Finding the biaxial strain in the (110) plane at which Al2Os (I4/mmm) reaches a chosen density

For Al2Os (I4/mmm), we look for the biaxial strain in the (110) plane that brings the density to 10.097 g/cm³, allowing a tolerance of 0.010 g/cm³. Each run is a calculation with LDA in GPAW 26.7.0. It is worth stating the constraint explicitly: the only settings available for runs are -1, -0.5, 0, +0.5 and +1 %.

Starting at -1 %, we find 10.170 g/cm³. The value so far is too high. Since stretching a crystal usually lowers its density, the next setting should lie on the side this indicates, and so we take -0.5 %, which gives 10.094 g/cm³. That meets the tolerance, and we can stop after two runs.